## Ionisation energy as a selection criterion for films with (110) faces

Among 8 films with (110) faces, the one with an ionisation energy of 4.74 eV, within 0.04 eV, is sought. The ionisation energy is calculated with PBE+D2 in Quantum ESPRESSO for one candidate at a time. These calculations were performed on structures that had already been relaxed at the PBE level.

Values of band gap from earlier calculations are given for each candidate in the following table.

```
candidate      crystal structure                     film  band gap (eV)
In3SbAs2(110)                  –  13 Å, Sb at the surface           0.26
ZrSiO4(110)                F-43m                   11.7 Å           1.01
In3As2P(110)                   –   13 Å, P at the surface           0.49
In2SbAs(110)                   –   9 Å, As at the surface           0.56
Si2N2O(110)               Cmc2_1                   18.9 Å           3.71
SiSn(110)            zinc blende         10.7 Å, H-capped           0.94
InAs(110)                      –  13 Å, As at the surface           0.49
InSb(110)                      –   9 Å, Sb at the surface           0.70
```

Earlier results for films with (110) faces show that those with a larger band gap mostly have a higher ionisation energy. This is used to guide the choice of candidates.

As the first candidate, ZrSiO4(110) is calculated, and its ionisation energy comes out as 5.53 eV.

This result is above the target, so a crystal with a smaller band gap is taken next: In3SbAs2(110), whose band gap is 0.26 eV. It gives 4.52 eV.

The last result falls short of the target. A candidate with a larger band gap is therefore calculated: In2SbAs(110) (0.56 eV), which yields 4.72 eV.

This is within the tolerance around the target of 4.74 eV, so this crystal is the one sought. The search is ended after three runs.